**Tuning the density of Al3CoNi (R3m) by biaxial strain in the (0001) plane**

Using EAM in LAMMPS, we search for the biaxial strain in the (0001) plane at which Al3CoNi (R3m) has a density of 5.09 g/cm³, to within 0.01 g/cm³. Calculations are available only at -3, -2, -1 and 0 %.

The calculation at 0 %, the starting point, gives 5.02 g/cm³.
It is known that stretching a crystal usually lowers its density. As the result was too low, the search moved to -2 % and obtained 5.16 g/cm³.
The linear estimate from the last two runs places the target near -1.0 %. We run at -1 %, the closest available setting, and obtain 5.09 g/cm³.
This result lies within the tolerance, which ends the search after three runs.